I sought the share of Se replaced by Te at which the lattice parameter a of Zn2Cd3Se2S3 (Cm) comes to 4.1155 Å with a tolerance of 0.0070 Å, running PBEsol calculations in VASP 6.6.1 at several settings. Calculations are available only at the following settings: 0, 25, 50, 75 and 100 %.

A first calculation at 100 % yields 4.1817 Å.

I began at one end of the range of settings, and the result there was too high. All remaining candidates lie on the opposite side, so the second run uses 50 %. It gives 4.1114 Å.

With this result inside the tolerance, no further runs are needed. The search took two runs.